## Finding the strain along a shortest lattice vector under uniaxial stress that gives MoS2 (single layer) the wanted maximum zone-centre phonon frequency without LO shift

We look for the strain along a shortest lattice vector under uniaxial stress at which MoS2 (single layer) has a maximum zone-centre phonon frequency without LO shift of 464.09 cm⁻¹, within 0.40 cm⁻¹, and run r2SCAN calculations in VASP 6.6.1 to find it. We can run the calculations only at -1.5, 0, +1.5 and +3 %.

At 0 %, the first calculation yields 470.65 cm⁻¹. The value is too high. With only one run we cannot tell the direction, so a second run at -1.5 % follows and gives 472.71 cm⁻¹.

That step takes us away from the target, so we go the other way, to +1.5 %, and obtain 467.18 cm⁻¹. Fitting a straight line to the last two runs puts the target near +3.2 %. We take +3 %, the closest setting, which yields 464.23 cm⁻¹. This lies within the tolerance, so the search stops here after four runs.